At what share of Pb replaced by Cd does the lattice parameter a of Pb2SeS (P4/mmm) come to 4.2886 Å (within 0.0200 Å)? To find out, we ran r2SCAN calculations in GPAW. The available settings are 0, 25, 50, 75 and 100 %, and no others can be run.

The first result, at 25 %, is 4.2213 Å. The value is too low, but one run does not show the direction. We try 0 % next and get 4.2948 Å. This is close enough to the target of 4.2886 Å, which ends the search after two runs.